## A beginner's guide to choosing among point defects in crystals that contain bismuth by change in volume per atom

Here we search 14 point defects in crystals that contain bismuth for one with a change in volume per atom of 1.350 %, with a tolerance of 0.100 %. Each step is a PBE+D3(BJ) calculation in VASP for a single candidate.

The table below lists the distance to the site's neighbours of each candidate, taken from earlier calculations.

| candidate | crystal structure | defect | mean distance to neighbours (Å) |
|---|---|---|---|
| Bi2Se3 | R-3m | 4.76% Cl | 3.150 |
| BiBr3 | P-31m | 5.56% Te | 3.035 |
| Bi4I3Br | Cm | Si-doped, cell of 24 atoms | 2.846 |
| Bi4Te3 | R-3m | 8.33% P | 3.016 |
| BiSbTe2S | R3m | N-doped, cell of 35 atoms | 2.777 |
| BiSb3Te5Se | R3m | I-doped, cell of 40 atoms | 3.202 |
| Bi2Sb4Te9 | P-1 | I-doped, cell of 30 atoms | 3.224 |
| MnBi2Te4 | R-3m | I-doped, cell of 28 atoms | 3.004 |
| BiSb3Te3Se3 | R3m | Cl-doped, cell of 30 atoms | 3.088 |
| BiSbBr6 | R3 | Pb-doped, cell of 32 atoms | 3.024 |
| BiSb3Te6 | Cm | Sc-doped, cell of 30 atoms | 2.948 |
| BiSbS2I2 | Pmc2_1 | Sn-doped, cell of 24 atoms | 2.631 |
| Al2Cu2Bi2S3Cl8 | P6_3/m | Sb-doped, cell of 34 atoms | 2.607 |
| In2BiSb | P4mm | Te-doped, cell of 32 atoms | 3.032 |

Among point defects in crystals that contain bismuth, earlier results show that the change in volume per atom is mostly larger when the distance to the site's neighbours is larger. This guides our choice of candidate.

Our first calculation is for Cl-doped BiSb3Te3Se3, with a result of 0.718 %. Too low. The next candidate should have a larger distance to the site's neighbours, so we take I-doped BiSb3Te5Se, at 3.202 Å, and get 1.519 %. If the distance to the site's neighbours and the result were linked by a straight line, the target would sit at about 3.178 Å. We choose Bi2Se3 with 4.76% Cl, whose distance to the site's neighbours of 3.150 Å is closest, and get 1.345 %. This lies within the tolerance, so the search ends with this crystal.